Task: among 16 point defects in crystals that contain carbon, find one with a change in volume per atom of 3.3 %, within 0.2 %. Method: PET-OMat-S. Program: UPET. One candidate per run. For each candidate, earlier calculations provide the distance to the site's neighbours. These values are listed below.

\begin{tabular}{lrrr}
\hline
candidate & crystal structure & defect & mean distance to neighbours (Å) \\
\hline
Sc2C & CdI2 type & B-doped, cell of 27 atoms & 2.348 \\
Si3C & Imm2 & B-doped, cell of 32 atoms & 1.783 \\
Hf5TaCN5 & P3m1 & P-doped, cell of 48 atoms & 2.424 \\
TiMoC2 & R-3m & B-doped, cell of 28 atoms & 2.200 \\
ZrTi2CN2 & I4mm & B-doped, cell of 30 atoms & 2.256 \\
HfTaCN & Cm & Bi-doped, cell of 24 atoms & 2.444 \\
Si5GeC4 & Cm & B-doped, cell of 30 atoms & 1.737 \\
Ti2AlC & P6\_3/mmc & Zr-doped, cell of 32 atoms & 2.231 \\
Si4SnC5 & R3m & Ga-doped, cell of 40 atoms & 2.024 \\
WSiC2 & P3m1 & B-doped, cell of 32 atoms & 2.046 \\
Hf2TlC & P6\_3/mmc & 25\% S & 2.475 \\
Hf2Si3C5 & P3m1 & N-doped, cell of 30 atoms & 1.983 \\
HfTi3C2N2 & Pm & Zr-doped, cell of 32 atoms & 2.224 \\
NbMoCN & R3m & W-doped, cell of 28 atoms & 2.111 \\
SiGe5C2 & R3m & Al-doped, cell of 32 atoms & 2.384 \\
Si6GeC5 & P31m & Sn-doped, cell of 36 atoms & 2.201 \\
\hline
\end{tabular}

For point defects in crystals that contain carbon, earlier results link distance to the site's neighbours and change in volume per atom. A larger distance to the site's neighbours mostly comes with a larger change in volume per atom. The choice below follows this.

Run 1 is for B-doped ZrTi2CN2. It gives 1.3 %. The result is too low. Next is a crystal with a larger distance to the site's neighbours: Hf2TlC with 25% S, with 2.475 Å. It gives 3.3 %. It meets the target of 3.3 % within the tolerance. The search stops after two runs.